Locating the pressure at which TaWMo2C4 (P3m1) reached the desired lattice parameter a

The question was at which pressure the lattice parameter a of TaWMo2C4 (P3m1) would reach 2.9355 Å, within 0.0007 Å. Calculations with r2SCAN in VASP 6.6.1 were used to answer it. Only the settings 0, 1.5, 3 and 4.5 GPa were open to calculation.

At 0 GPa, the first calculation yielded 2.9446 Å. Because pressure usually shortens the lattice parameters, and the value up to this point was too high, 1.5 GPa was taken as the next setting. It yielded 2.9400 Å. By a linear estimate through the last two points, the target lay at about 3.0 GPa. At 3 GPa, the nearest setting that could be used, the result was 2.9355 Å. It fell within the tolerance, so the search stopped at this point.

All calculations mentioned in this section appear below, listed in the sequence in which they were run.

```
pressure (GPa)	a (Å)
0	2.9446
1.5	2.9400
3	2.9355
```